# Screening films that contain ruthenium for one particular surface energy

The task is to find, among 8 films that contain ruthenium, one with a surface energy of 1.24 J/m², give or take 0.04 J/m². Each candidate is calculated in turn with LDA in VASP 6.6.1.

Previous work has computed the mean nearest-neighbour distance for each candidate. The table collects these values.

\begin{tabular}{lrrr}
\hline
candidate & crystal structure & film & mean nearest-neighbour distance (Å) \\
\hline
Al6NiRu(11-20) & P-6m2 & 4.2 Å & 2.4314 \\
RuWN2(11-20) & P3m1 & 7.1 Å & 1.9647 \\
NiRu(100) & C2/m & 16.7 Å & 2.5033 \\
VRuO4(010) & Cmmm & 9.9 Å & 1.8520 \\
RuP4(001) & P-1 & 4.6 Å & 2.2170 \\
RuGe(110) & CsCl type & 4.2 Å & 2.5589 \\
Al4CuRu(11-20) & R-3m & 6.1 Å & 2.4425 \\
AlRu(001) & P2\_13 & 9.5 Å & 2.4642 \\
\hline
\end{tabular}

Among films that contain ruthenium, a larger mean nearest-neighbour distance usually goes with a higher surface energy. The search uses this as a guide.

We start with RuGe(110). The calculation gives 1.80 J/m². That is too high, so the next candidate should have a smaller mean nearest-neighbour distance. The choice is RuP4(001), whose mean nearest-neighbour distance is 2.2170 Å. It gives 1.74 J/m². The result is too high. The next pick is RuWN2(11-20), with a smaller mean nearest-neighbour distance of 1.9647 Å. It returns 1.80 J/m². Against expectation, the result for RuWN2(11-20) drifts away from the target. So the mean nearest-neighbour distance is only part of the picture. The search carries on. A result above the target was obtained, so VRuO4(010) was selected, having a smaller mean nearest-neighbour distance of 1.8520 Å. The calculation gave 1.26 J/m². This crystal is the one the search was looking for.